The task is to find, among 10 films with (111) faces, a crystal whose surface energy is 1.033 J/m², with a tolerance of 0.050 J/m². Each candidate is calculated in turn using CHGNet 0.3.0 in the chgnet package.

For each candidate, the mean nearest-neighbour distance is already known from previous calculations. These values are collected below.

```
candidate,crystal structure,film,mean nearest-neighbour distance (Å)
Ir(111),fcc,11.1 Å,2.6948
Ni3Pd(111),Cu3Au type,4.2 Å,2.4468
Sn(111),fcc,8.2 Å,3.2990
Pd3Sn(111),Cu3Au type,6.9 Å,2.8053
Au(111),fcc,7.2 Å,2.8826
Ni3Sn(111),Cu3Au type,8.5 Å,2.5319
MgAg3(111),Cu3Au type,9.6 Å,2.8975
FePd3(111),Cu3Au type,8.8 Å,2.6119
MgTe2(111),Pa-3,4.1 Å,2.7537
Ni(111),fcc,10.0 Å,2.4644
```

Within films with (111) faces, earlier calculations suggest that a larger mean nearest-neighbour distance usually comes with a lower surface energy. That tendency guides which candidate is tried next.

The search begins with Sn(111), for which the calculation gives 0.209 J/m².

As the result lies below the target, the next choice is MgAg3(111), with a smaller mean nearest-neighbour distance of 2.8975 Å. It gives 0.368 J/m².

Since the value falls short of the target, the next candidate should have a smaller mean nearest-neighbour distance. This is FePd3(111), at 2.6119 Å, which yields 0.846 J/m².

From the last two results, a straight line suggests a mean nearest-neighbour distance of about 2.5002 Å. The remaining candidate closest to this is Ni3Sn(111) (2.5319 Å), giving 1.021 J/m².

This is the crystal that was sought, so the search stops after four runs.